# Searching crystals of space group P4/mmm that contain sulfur for a target Debye temperature

The runs below search 10 crystals of space group P4/mmm that contain sulfur for one with a Debye temperature of 193.42 K, within 9.00 K. Candidates are taken in turn, and each is calculated with PET-OMAD-S in UPET 0.3.1.

The known mean atomic masses of the candidates are given in the table that follows.

\begin{tabular}{lr}
\hline
candidate & mean atomic mass (u) \\
\hline
K4SeS & 44.6 \\
RbCu4S3 & 54.5 \\
TiSF2 & 29.5 \\
La2SeS & 97.2 \\
Na2Mg3P2S & 26.6 \\
BaCaS2 & 60.4 \\
ZnHgS2 & 82.5 \\
BeHgS2 & 68.4 \\
WMoS6 & 59.0 \\
HfSF2 & 62.1 \\
\hline
\end{tabular}

The choice of candidates followed a trend seen in earlier results for crystals of space group P4/mmm that contain sulfur, where a higher mean atomic mass mostly comes with a lower Debye temperature.

A first calculation, for K4SeS, returns 215.74 K. The result is too high. A crystal with a higher mean atomic mass is chosen next, namely RbCu4S3, with 54.5 u, and the calculation gives 243.78 K. With RbCu4S3, the result moved the wrong way despite the rule of thumb, so other factors besides the mean atomic mass play a part. The search is continued. To bring the value down, the search turns to BeHgS2, which has a higher mean atomic mass of 68.4 u. Its result is 307.74 K. The result for BeHgS2 moved away from the target, against the rule of thumb, which shows that the mean atomic mass is not all that matters. The search continues from here. To bring the value down, the search turns to La2SeS, which has a higher mean atomic mass of 97.2 u. Its result is 199.13 K. This crystal is the one that was looked for, and the search stopped here.